The task is to find, among 13 crystals of space group Cm, a crystal whose transverse speed of sound is 2.736 km/s within 0.060 km/s. Each candidate is calculated in turn with SevenNet-l3i5, using SevenNet 0.13.0. The table below lists the mean atomic mass of every candidate, known beforehand.

| candidate | mean atomic mass (u) |
|---|---|
| Sc2SiSnO7 | 32 |
| Ga2In4As5P | 84 |
| Al3Co2Ag2 | 59 |
| Mg2SiSnO6 | 29 |
| CoNiCu2 | 61 |
| Y4AlGaN6 | 45 |
| AlGa2InSb4 | 96 |
| Al2CoNi | 43 |
| Mg4ZnCdO6 | 31 |
| NaLiY2S4 | 42 |
| ZnCd5Te3Se3 | 104 |
| ZrHf6TiN8 | 83 |
| La2SiGeO7 | 45 |

Among crystals of space group Cm, a higher mean atomic mass mostly goes with a lower transverse speed of sound, as earlier results show. The search uses this to pick candidates. First comes Sc2SiSnO7, whose transverse speed of sound is 3.488 km/s. This is too high, so the next candidate has a higher mean atomic mass: CoNiCu2, at 61 u. It gives 2.771 km/s. This crystal is the one sought, and the search ends.